Among 11 crystals that contain titanium, a crystal with a formation energy of -0.9373 eV/atom, within 0.0800 eV/atom, was sought. The formation energy was calculated for one candidate at a time with PBEsol in GPAW.

The candidates and their mean nearest-neighbour distances, as obtained in earlier calculations, are as follows.

```
candidate           mean nearest-neighbour distance (Å)
Zr2TiN3 (P2_1/m)                                  2.182
Ti2CuAg (P4mm)                                    2.662
Ti3Ga2Pt3B (Amm2)                                 2.433
Sr3TiNb2O9 (P-3m1)                                2.145
Ti3Co (Cu3Au type)                                2.739
TiNb4N5 (C2/m)                                    2.140
Ti3TaC4 (Pm-3m)                                   2.170
Li4TiS4 (I-42m)                                   2.349
TiSi3Ge4 (P-43m)                                  2.433
TiAl2Ru (Heusler)                                 2.651
Ti4Ni4Si3Ge (Pm)                                  2.387
```

Earlier results for crystals that contain titanium show that those with a larger mean nearest-neighbour distance mostly have a higher formation energy. This trend guided the choice of candidates.

The first candidate is TiAl2Ru, with a formation energy of -0.4359 eV/atom. Too high. Moving to a smaller mean nearest-neighbour distance, the next candidate is Ti3Ga2Pt3B (2.433 Å), which yields -0.6018 eV/atom. The result is too high. The next candidate, Li4TiS4, has a smaller mean nearest-neighbour distance (2.349 Å) and gives -1.3272 eV/atom. Connecting the last two results by a straight line gives a mean nearest-neighbour distance of about 2.394 Å for the target. The next candidate, Ti4Ni4Si3Ge (2.387 Å), gives -0.8686 eV/atom. This crystal is the one sought, and the search ends after four runs.